Finding the wanted maximum zone-centre phonon frequency without LO shift among crystals that contain strontium

Among 13 crystals that contain strontium, I look for one with a maximum zone-centre phonon frequency without LO shift of 235.95 cm⁻¹, within 50.00 cm⁻¹, calculating one candidate at a time with PET-OMat-S in UPET.

From earlier calculations, the candidates have the following values of volume per atom.

| candidate | structure | volume per atom (Å³) |
|---|---|---|
| SrGaAg2 | R-3m | 25.19 |
| SrLaFe2O5 | P4/mmm | 13.64 |
| SrSi | Cmcm | 27.87 |
| Sr2MgMoO6 | I4/m | 12.68 |
| SrNiGe3 | I4mm | 19.49 |
| SrGaCO2 | P4/mmm | 13.42 |
| SrFePt | Imma | 19.52 |
| SrMoGeO6 | P312 | 13.84 |
| BaSrSi | half-Heusler | 40.14 |
| SrHfH6 | R-3m | 8.49 |
| SrVAs2 | P2_1/c | 27.35 |
| BaSrPCl | P4/mmm | 32.19 |
| Sr3ReH7 | P6_3/mmc | 15.61 |

Earlier results for crystals that contain strontium show that those with a larger volume per atom mostly have a lower maximum zone-centre phonon frequency without LO shift, and I use that to guide the choice. I start with SrLaFe2O5, which gives 504.26 cm⁻¹. Since the result lies above the target, I pick SrNiGe3, whose volume per atom is larger at 19.49 Å³. It gives 223.83 cm⁻¹. This meets the target 235.95 cm⁻¹ within the tolerance, and the search ends with this crystal.